Which strain along [11-20] under uniaxial stress gives Ta2WB6 (R-3m) a volume per atom of 8.973 Å³? We accept any result within 0.008 Å³. To find out, we run MS-PBEl calculations in VASP. Keep in mind that only a few settings are available. They are -2, -1, 0, +1 and +2 %.

Our starting point is 0 %. There the calculation gives 9.035 Å³. The current value is too high. Here the physics helps, since stretching a crystal usually gives it more volume. The next setting is therefore −2 %. It gives 8.956 Å³. Runs at −2 % and 0 % enclose the target. The next setting, −1 %, sits between them. It yields 8.996 Å³. Between −2 % and −1 % there are no more settings to try. The target of 8.973 Å³ sits between their two results. Both results fall outside the tolerance. We report −2 % as the closest, with 8.956 Å³. A straight line through both results meets the target near −1.6 %.